This section searches for the pressure at which Al2CoNi (P4/mmm) has a minimum optical phonon frequency of 217.2 cm⁻¹, within 1.0 cm⁻¹. The runs use LDA in Quantum ESPRESSO 7.5. The data set covers 0, 4, 8, 12 and 16 GPa and no intermediate settings.

First, at 0 GPa: 190.8 cm⁻¹. Starting from an end of the range produced a value that was too low, so all remaining candidates lie on one side. Next in line is 4 GPa, with a result of 198.4 cm⁻¹.

That step moved in the right direction without reaching the target. A run at 12 GPa, further on, gives 211.6 cm⁻¹. The last two runs, joined by a straight line, point to about 15.4 GPa. The nearest setting available is 16 GPa, and it gives 217.5 cm⁻¹. That result is close enough to 217.2 cm⁻¹, and the search stops after four runs.